### Screening crystals of space group R3m by shear modulus

Among 14 crystals of space group R3m, I looked for one with a shear modulus of 25.95 GPa, within 0.60 GPa. I calculated the shear modulus with GFN1-xTB in tblite 0.8.0, one candidate at a time. Earlier calculations give the volume per atom for all candidates. I list them below.

| candidate | volume per atom (Å³) |
|---|---|
| In4BiAsP2 | 30.2 |
| NbMoS4 | 16.8 |
| Al3Ga2AsP4 | 21.9 |
| GaInP2 | 24.1 |
| GaIn6P7 | 25.9 |
| Ge3C | 18.6 |
| Al3GaIn3P7 | 23.6 |
| Si5Ge2Pb | 24.7 |
| Si3Sn5 | 29.0 |
| Si4Ge7Sn3 | 25.1 |
| Ge4Sn5Pb | 30.6 |
| Al4InP5 | 22.5 |
| GeSn9 | 33.1 |
| AlGa3SbAs3 | 24.6 |

I chose candidates using a trend from earlier results for crystals of space group R3m. Within this group, a larger volume per atom is mostly accompanied by a lower shear modulus.

1. I calculated In4BiAsP2 first. The result was 15.92 GPa.
2. The result was below the target, so the next run was Al3GaIn3P7, with its smaller volume per atom of 23.6 Å³. It gave 29.34 GPa.
3. From a linear estimate through the last two results, the target lies near a volume per atom of 25.3 Å³. The closest remaining candidate is Si4Ge7Sn3, at 25.1 Å³. It gave 28.41 GPa.
4. The last two results place the target at a volume per atom of about 29.1 Å³ on a straight line. Nearest among the remaining crystals is Si3Sn5 (29.0 Å³), which gave 19.71 GPa.
5. A straight line through the last two results puts the target at a volume per atom of about 26.2 Å³. Of the candidates left, GaIn6P7 comes nearest with 25.9 Å³, and it gave 26.44 GPa.

This crystal is the one I was looking for, so the search ends here.